For Cu3AsP2Cl2 (Fmm2), the aim is a volume per atom of 19.166 Å³ within 0.100 Å³, reached by varying the pressure. The runs use PBE in GPAW. Runs can be carried out at 0, 1.5, 3, 4.5 and 6 GPa, and at no other setting.

The search begins at 0 GPa, where the result is 20.786 Å³. It is known that pressure lowers the volume per atom. As the result so far is too high, the search moves to 3 GPa, where the value is 19.614 Å³. Following a straight line through the two latest results leads to about 4.1 GPa. The nearest setting, 4.5 GPa, produces 19.130 Å³. This is within the tolerance, and the search ends after three runs.